# Biaxial strain in the (0001) plane needed to reach a target minimum direct gap in GaInSeS (P-6m2)

At which biaxial strain in the (0001) plane does the minimum direct gap of GaInSeS (P-6m2) reach 0.73 eV, within 0.04 eV? This is answered here by calculations with PBE+D3(BJ) in SIESTA. Keep in mind that runs exist only for -2, -1, 0, +1 and +2 %, so the answer must be one of these settings.

Run one is made at 0 %. It gives 0.54 eV.

The value falls short of the target, but from one run the direction cannot be known. A second run at +1 % gives 0.35 eV.

A linear estimate from the last two results puts the target near -1.0 %. We run the closest available setting, -1 %, and obtain 0.74 eV.

Since this lies within the tolerance, the search is finished.